The aim was to find, among 10 crystals of space group Amm2, a crystal whose formation energy equals -0.568 eV/atom to within 0.090 eV/atom. Each candidate was calculated in turn using PBE in VASP.

The table below gives the mean nearest-neighbour distance of every candidate as known from previous calculations.

\begin{tabular}{lr}
\hline
candidate & mean nearest-neighbour distance (Å) \\
\hline
TiAl4Mo & 2.6784 \\
YScSb4 & 3.1255 \\
Cu3SeC & 2.1183 \\
BaCaTi2O6 & 2.0263 \\
In3BiAs3P & 2.6909 \\
TaSbO5 & 1.9427 \\
NbVTe5 & 2.6936 \\
Zr2CoAg & 2.6521 \\
Nb2SbO7F & 1.9572 \\
MgZnSi4O10 & 1.7478 \\
\hline
\end{tabular}

For crystals of space group Amm2, previous calculations indicate that those with a larger mean nearest-neighbour distance mostly also have a higher formation energy, and the next candidate was chosen on this basis. The search started with BaCaTi2O6, yielding -3.120 eV/atom. With the result below the target, the search moved to YScSb4, whose mean nearest-neighbour distance is larger at 3.1255 Å, and obtained -0.588 eV/atom. As the value lies within the tolerance, this is the crystal sought, found after two runs.